Volume per atom needed for the target pressure of Au (diamond)

At which volume per atom does the pressure of Au (diamond) come to 5.0 GPa, within 0.9 GPa? We answer this with PBEsol calculations in VASP 6.6.1. The available settings are limited to 24.046, 25.67, 27.325, 28.418, 29.227, 29.511 and 30.606 Å³.

The first run, at 27.325 Å³, gives -0.1 GPa. The value so far is too low. Since a smaller volume means a higher pressure, the next run used 25.67 Å³, which gave 4.9 GPa. This is within tolerance of the target, so the search ends.